## Which strain along [001] under uniaxial stress gives Ni5Pd3Si8 (Cm) the mean nearest-neighbour distance we want

This search looks for the strain along [001] under uniaxial stress that gives Ni5Pd3Si8 (Cm) a mean nearest-neighbour distance of 2.3339 Å, within 0.0008 Å. All runs use PBE in VASP 6.6.1. Only a fixed set of settings is available for runs, namely -1.5, 0, +1.5 and +3 %.

The first result, at 0 %, is 2.3355 Å.

Running −1.5 % next gives 2.3313 Å. The choice of side comes from the fact that stretching a crystal usually moves its atoms apart, and the value before it was too high.

So the target of 2.3339 Å is bracketed by two neighbouring settings, −1.5 % and 0 %, without either being close enough. The closest result is 2.3355 Å, for 0 %. A linear estimate between the two puts the crossing at about −0.6 %.